Finding the biaxial strain in the (100) plane that sets the minimum direct gap of Nb2O5 (C2/m)

We look for the biaxial strain in the (100) plane that brings the minimum direct gap of Nb2O5 (C2/m) to 3.24 eV. A deviation of 0.01 eV is allowed. The method is r2SCAN, in the unnamed code. The choice of setting is limited to -1.5, -0.75, 0, +0.75 and +1.5 %.

Start at 0 %. The result is 3.36 eV. The value is above the target. The direction is not yet known. A second run at -1.5 % gives 3.24 eV. This is within the tolerance of the target value. We stop here after two runs.